Which of 12 crystals that contain silicon has a band gap of 3.4 eV, within 0.1 eV? To answer this, the band gap is calculated with PW91 in PySCF for one candidate after another. Structural relaxation was done in advance with PBE, and these calculations start from the relaxed structures. The following table gives the mean atomic mass of every candidate. These values are known beforehand.

```
candidate    structure  mean atomic mass (u)
HfMoSi            Pnma                   101
Si3N4            Fd-3m                    20
Si3N4            I-43d                    20
Si5Ge3           P-43m                    45
Si5Ge             P31m                    36
Si6SnPb9          P3m1                   135
SnSiO4        I4_1/amd                    35
PtSi       zinc blende                   112
Si4Ge5Sn         I-4m2                    59
WMoSi2Ge2         Amm2                    80
Si4SnC5           P3m1                    29
Pt2SiGe         P4/mmm                   123
```

In earlier results for crystals that contain silicon, the mean atomic mass and the band gap mostly move in opposite directions, so that a higher mean atomic mass tends to mean a smaller band gap. The candidates are picked with this in mind.

The first candidate is Si4SnC5, and its band gap comes out at 1.0 eV. That is too low. A candidate with a lower mean atomic mass is needed, so Si3N4 (Fd-3m) (20 u) comes next and gives 3.3 eV. With this result, the search for a crystal near 3.4 eV is complete.